Calculations with GLLB-SC in GPAW 26.7.0 are used to find a suitable biaxial strain in its plane for Mo2Se3S (single layer). The target is an effective electron mass of 0.45 mₑ. The tolerance is 0.01 mₑ. r2SCAN was used for an earlier relaxation of the crystal structures. The available settings are limited to -1.6, -0.8, 0, +0.8 and +1.6 %.

At 0 %, the first run gives 0.48 mₑ. The value is too high. One run is not enough to know which way to go. A second run at −0.8 % provides this. It gives 0.52 mₑ. The linear estimate through the two latest points is +0.60 %. Rounded to an available setting, this is +0.8 %. The calculation there gives 0.45 mₑ. The result is close enough to the target. The search finishes after three runs.